# Selection of a crystal with a target effective electron mass from crystals that contain aluminium

Among 14 crystals that contain aluminium, a crystal is sought whose effective electron mass equals 0.42 mₑ to within 0.02 mₑ. Candidates are calculated one after the other with PBEsol in VASP.

The following table lists the band gap of the candidates, taken from earlier calculations.

\begin{tabular}{lrr}
\hline
candidate & structure & band gap (eV) \\
\hline
LaScAl2O6 & Fm-3m & 1.783 \\
CsAlSiO4 & P6\_3 & 4.733 \\
YAlGa2O6 & R3 & 3.234 \\
AlCl3 & ReO3 type & 0.678 \\
AlGa4As3P2 & R3m & 0.873 \\
AlInP2 & R3m & 1.269 \\
LaScAl4Bi2O12 & P-42m & 2.531 \\
AlGa2InO6 & P-3m1 & 2.151 \\
Al2In2AsP3 & Pm & 0.926 \\
Al2SbAs & Pmn2\_1 & 0.749 \\
YScAl2O6 & P2\_1/c & 3.251 \\
Al9GaIn2N12 & P31m & 2.030 \\
Al3InSb2As2 & P-4m2 & 0.820 \\
LaAlP2 & P3m1 & 0.444 \\
\hline
\end{tabular}

Within crystals that contain aluminium, earlier results show a larger effective electron mass mostly accompanying a larger band gap, which guides the selection.

For Al9GaIn2N12, the first candidate, the calculated effective electron mass is 0.27 mₑ. As the value falls short of the target, the next candidate is chosen with a larger band gap. This is YAlGa2O6 (3.234 eV), which yields 0.34 mₑ. A straight line through the last two results puts the target at a band gap of about 4.610 eV. Of the remaining candidates, CsAlSiO4 comes nearest (4.733 eV), and it gives 0.42 mₑ. This crystal is the one looked for, and no further candidates need to be examined.